**Finding the biaxial strain in the (0001) plane that gives AlF3 (R-3c) a target minimum direct gap**

At which biaxial strain in the (0001) plane does the minimum direct gap of AlF3 (R-3c) reach 7.52 eV, within 0.01 eV? I answer this with PBEsol calculations in Quantum ESPRESSO. I can give results for 0, +1, +2 and +3 % only, since these are the settings at which runs are possible.

At 0 %, the first result is 7.68 eV. At the extreme setting used first, the computed value is too high. The remaining settings lie on a single side, and +1 % is taken next. It gives 7.60 eV. The last two runs, joined by a straight line, point to about +2.0 %. I take +2 % as the nearest setting and obtain 7.52 eV. It meets the target of 7.52 eV within the tolerance, so I made no further runs.